We want to find the pressure that brings the band gap of SrS (rock salt) to 3.77 eV, give or take 0.02 eV, using G0W0@PBE in VASP 6.6.1. Before these calculations, all structures had been relaxed with PBEsol. Runs can be done at 0, 2, 4, 6 and 8 GPa, but not at any setting in between or beyond.

We start at 6 GPa and get 3.58 eV.

The value is below the target, but one run alone cannot tell us which way to move. A second run at 2 GPa gives 3.78 eV.

With 3.78 eV at 2 GPa, the target of 3.77 eV is met after two runs.